The task: find one of 8 crystals that contain silicon whose effective electron mass is 0.23 mₑ, within 0.04 mₑ. We calculate candidates one by one with PBEsol in VASP. We already know the band gap of every candidate from earlier calculations. Here they are.

```
candidate             band gap (eV)
ZrSi4GeSn2O16 (Fmmm)          2.402
Si9GePb2C12 (P3m1)            1.762
YScSi2O7 (C2/m)               4.642
TaInSi2O8 (I-4m2)             3.647
CdSiP2 (I-42d)                1.246
SiGePb2O8 (P3)                1.309
SiGe3Sn4O16 (Immm)            1.188
HfSiGeSnO8 (I-4)              2.720
```

We draw on earlier results for crystals that contain silicon. In these, a larger band gap mostly means a larger effective electron mass. That steers the choice. Candidate one is SiGePb2O8. The calculation gives 0.52 mₑ. Too high. SiGe3Sn4O16 has a smaller band gap, 1.188 eV. Its result is 0.21 mₑ. This crystal meets the target. No further calculation is needed.